Our target is a minimum direct gap of 1.513 eV for MoS2 (single layer), with a tolerance of 0.020 eV. The setting we vary is the biaxial strain in its plane, and each run uses PBE in SIESTA. Calculations are available only at the following settings: 0, +1.5, +3 and +4.5 %.

Our first setting is 0 %. The result is 1.679 eV. With the first result too high and the first setting already at the edge of the range, there is only one direction left to search. Running +1.5 % next gives 1.523 eV. That is close enough to 1.513 eV to fall within the tolerance, and the search stops after two runs.